Target: maximum atomic spin moment of 3.4 μB, within 0.1 μB, among 8 crystals of the CdI2 type. Method PBE+D3(BJ), program GPAW 26.7.0, one candidate per run.

The mean nearest-neighbour distance of each candidate, taken from earlier calculations, is listed below.

| candidate | mean nearest-neighbour distance (Å) |
|---|---|
| VO2 | 1.9424 |
| VBr2 | 2.6224 |
| CuCl2 | 2.4260 |
| RuS2 | 2.3603 |
| FeSe2 | 2.3932 |
| CoO2 | 1.8761 |
| VI2 | 2.8180 |
| CrBr2 | 2.6369 |

In earlier results for crystals of the CdI2 type, the maximum atomic spin moment is mostly larger where the mean nearest-neighbour distance is larger. This was taken as a guide for the search among crystals of the CdI2 type.

The search begins with CoO2, which gives 0.7 μB.

The value falls short of the target. A larger mean nearest-neighbour distance is chosen, that of CrBr2 (2.6369 Å), giving 3.4 μB.

This result meets the target of 3.4 μB, so the crystal sought has been found, after two runs.